# Which pressure brings the density of ZnNiSn2 (P-3m1) to a set value?

At which pressure does the density of ZnNiSn2 (P-3m1) reach 7.943 g/cm³, within 0.040 g/cm³? You answer this with PET-OMat-S calculations in UPET. Only the settings 0, 2.5, 5 and 7.5 GPa are available for runs.

A first calculation at 5 GPa gives 8.064 g/cm³.

So far the result is too high. We know that pressure raises the density. This tells us which side to search, and the next run uses 2.5 GPa, which gives 7.848 g/cm³.

The target of 7.943 g/cm³ lies between the results for 2.5 GPa and 5 GPa, which are neighbours among the available settings. Neither result falls within the tolerance, so the search ends without a match. The closest is 2.5 GPa with 7.848 g/cm³, and linear interpolation puts the target at about 3.6 GPa.